For CoNi6Pt (P4/mmm), the aim is a volume per atom of 12.20 Å³, within 0.02 Å³, and the quantity to be varied is the share of Ni replaced by Cu. The calculations were carried out at the PET-OMat-S level in UPET. Calculations are, however, available only at 0, 16.7, 66.7, 91.7 and 100 %, so the answer must be drawn from these settings alone.

At 16.7 %, the calculation yields 11.58 Å³. This is too low, and a single run does not show in which direction to proceed, so a second run is made at 0 %. It gives 11.46 Å³. Since the previous step led away from the target, the setting is taken to 91.7 % on the other side, where the result is 12.19 Å³. As this is within the tolerance of the target, the search is complete, having required three runs in all.